## GaAlAs2 (P-4m2): tuning the density through the share of As replaced by P

For GaAlAs2 (P-4m2), the density depends on the share of As replaced by P. The aim is a density of 4.361 g/cm³, within 0.060 g/cm³. We calculate it with PW91 in GPAW. Calculations are available only at the following settings: 0, 25, 50, 75 and 100 %.

At 75 %, the starting point, the value is 3.461 g/cm³.

The value is too low, but one run gives no direction. A further run at 100 % is needed. It yields 3.129 g/cm³.

A straight line through the two latest results suggests about 7 %. Since 0 % is the nearest setting, we run there. It gives 4.320 g/cm³.

That value falls within the tolerance, and the search stops here.